**A search by volume per atom among crystals of space group Cmmm**

We search 13 crystals of space group Cmmm for a volume per atom of 11.3 Å³, within 0.3 Å³. The calculations use PBE+U in VASP. One candidate is done at a time.

For each candidate the mean atomic mass is available in advance:

| candidate | mean atomic mass (u) |
|---|---|
| Ba4VFeO8 | 56 |
| Sm9Eu2In9Fe4 | 121 |
| EuZn4Cu | 80 |
| Sr4HfMn3O12 | 44 |
| NaLa4CoO8 | 55 |
| Ti3VO6 | 29 |
| LiLu4FeO8 | 64 |
| Gd2AlCu9 | 76 |
| Sr4VMnO8 | 42 |
| La4FeCoO8 | 57 |
| Rb4MnFe3F12 | 40 |
| Ba2ErNi4O8 | 54 |
| LiLa4MnO8 | 53 |

The choice rests on earlier results for crystals of space group Cmmm. In these, the mean atomic mass and the volume per atom mostly rise together.

First candidate: Rb4MnFe3F12, giving 15.5 Å³. Too high. Next comes a crystal with a lower mean atomic mass, Ti3VO6 (29 u). Result: 11.2 Å³. The tolerance is met, so this is the crystal we wanted.